The aim is to find, among 8 zinc-doped crystals that contain germanium, a crystal with a change in volume per atom of −1.3 % within 0.1 %. Candidates are calculated one after another with PBE in VASP. For each candidate, the distance to the site's neighbours is already available from earlier calculations.

```json
[
  {"candidate": "Mg4GeSnO8", "crystal structure": "P3m1", "defect": "Zn-doped, cell of 28 atoms", "mean distance to neighbours (Å)": 2.259},
  {"candidate": "Mg2Ge", "crystal structure": "antifluorite", "defect": "Zn-doped, cell of 24 atoms", "mean distance to neighbours (Å)": 2.745},
  {"candidate": "Mg5Ge", "crystal structure": "R32", "defect": "Zn-doped, cell of 24 atoms", "mean distance to neighbours (Å)": 3.082},
  {"candidate": "Pd4SiGe", "crystal structure": "P-6", "defect": "Zn-doped, cell of 36 atoms", "mean distance to neighbours (Å)": 2.645},
  {"candidate": "BaAlGe", "crystal structure": "P-6m2", "defect": "Zn-doped, +2.25% biaxial strain in the (0001) plane, cell of 24 atoms", "mean distance to neighbours (Å)": 2.570},
  {"candidate": "Ga4GeO8", "crystal structure": "C2/m", "defect": "Zn-doped, cell of 26 atoms", "mean distance to neighbours (Å)": 2.094},
  {"candidate": "Pt4SiGe", "crystal structure": "C2/m", "defect": "Zn-doped, cell of 24 atoms", "mean distance to neighbours (Å)": 2.555},
  {"candidate": "Ni3Pd3Si2Ge", "crystal structure": "P-6", "defect": "Zn-doped, cell of 27 atoms", "mean distance to neighbours (Å)": 2.556}
]
```

The choice here is guided by earlier results for zinc-doped crystals that contain germanium: a larger distance to the site's neighbours mostly comes with a smaller change in volume per atom. The search begins with Zn-doped Ni3Pd3Si2Ge. Its change in volume per atom is 0.8 %. Since the value is too high, we turn to Zn-doped Mg5Ge, with a larger distance to the site's neighbours of 3.082 Å. The result is −1.3 %. This is the crystal that was sought, and no further candidates need to be checked.